The question here concerns GaSb (zinc blende): for what share of Ga replaced by Al is its volume per atom equal to 29.167 Å³, within 0.030 Å³? I address it with PET-OMAD-S, as implemented in UPET. Calculations are available only at the following settings: 0, 25, 50, 75 and 100 %.

A first calculation at 25 % yields 28.675 Å³.

The value is below the target, and a single run does not show which way to go. A second calculation at 75 % gives 28.996 Å³.

That step was in the right direction but too short. The next run, further on at 100 %, gives 29.153 Å³.

This lies within the tolerance of the target, so I end the search here, after three runs.

The following table gathers the runs described above in the order in which they were made.

```
share replaced (%)  volume per atom (Å³)
25                                28.675
75                                28.996
100                               29.153
```